Crystals of space group C222 that contain oxygen with a chosen band gap

This entry searches 10 crystals of space group C222 that contain oxygen for one with a band gap of 2.199 eV, within 0.090 eV. Each candidate is calculated in turn with PBE in ABINIT 10.8.3. Here are the candidates together with their volume per atom, as found in earlier calculations.

```
candidate  volume per atom (Å³)
Hf2GeO6                  22.168
Ti2GeO6                  19.174
Ti2SnO6                  21.316
ZrTi3O8                  12.399
Ge2SnO6                  18.620
SnC2O6                   12.274
Si2GeO6                  14.820
Ti2CO6                   15.333
ZrHfTi2O8                13.030
HfGe2SnO8                12.539
```

The choice here is guided by earlier results for crystals of space group C222 that contain oxygen, where a larger volume per atom has mostly come with a larger band gap.

1. A first calculation for Hf2GeO6 yields a band gap of 4.374 eV.
2. To bring the value down, a crystal with a smaller volume per atom is needed. ZrHfTi2O8, with a volume per atom of 13.030 Å³, gives 2.227 eV.

That matches 2.199 eV within the tolerance, so this crystal is the one sought, found after two runs.